Target: a mean nearest-neighbour distance of 2.037 Å for Zn3CdO4 (Amm2), within 0.001 Å, reached by adjusting the biaxial strain in the (001) plane. Method: PBE, in VASP. We can perform runs at 0, +1.5, +3 and +4.5 %, but at no other settings.

We begin at 0 %, which yields 2.026 Å. Because stretching a crystal usually moves its atoms apart, a result that is too low tells us which side to search next. The protocol takes +1.5 % and obtains 2.031 Å. A straight line through the last two runs reaches the target at about +3.3 %. The nearest available setting is +3 %, which gives 2.034 Å. From the last two results a linear estimate of +4.5 % follows. The nearest available setting to this is +4.5 %, which gives 2.037 Å. This value satisfies the tolerance, so the protocol stops at this point.

To close the protocol, the runs are listed below in the same order in which they were made.

```
strain (%),mean nearest-neighbour distance (Å)
0,2.026
1.5,2.031
3,2.034
4.5,2.037
```